Using VASP with PBEsol, we calculate the change in volume per atom of 10 cadmium-doped crystals one by one until one comes to 3.0 %, within 0.1 %. Below is the distance to the site's neighbours of each candidate, as obtained in earlier calculations.

```
candidate   crystal structure                      defect  mean distance to neighbours (Å)
Al4Ag3                 I4/mmm  Cd-doped, cell of 35 atoms                             2.87
In                     I4/mmm  Cd-doped, cell of 27 atoms                             3.28
AlCuO2               P6_3/mmc  Cd-doped, cell of 32 atoms                             2.11
CaMgNi4                 F-43m  Cd-doped, cell of 24 atoms                             2.90
Ga4PN3                   P3m1  Cd-doped, cell of 32 atoms                             2.20
Li2Mg2BiAs              P-4m2  Cd-doped, cell of 24 atoms                             3.05
Sc2GaN3                 P-3m1  Cd-doped, cell of 24 atoms                             2.29
V3Al                    Pm-3n  Cd-doped, cell of 32 atoms                             2.75
GeSb2Te4                 R-3m  Cd-doped, cell of 28 atoms                             2.99
SnP                 rock salt  Cd-doped, cell of 32 atoms                             2.76
```

Candidates are chosen using a trend seen in earlier results for cadmium-doped crystals. Those with a larger distance to the site's neighbours mostly show a smaller change in volume per atom. Starting with Cd-doped Li2Mg2BiAs, we obtain 0.4 %. To raise the value, the next candidate has a smaller distance to the site's neighbours. This is Cd-doped Sc2GaN3 at 2.29 Å, giving 2.9 %. The result is close enough to 3.0 %, and this crystal completes the search.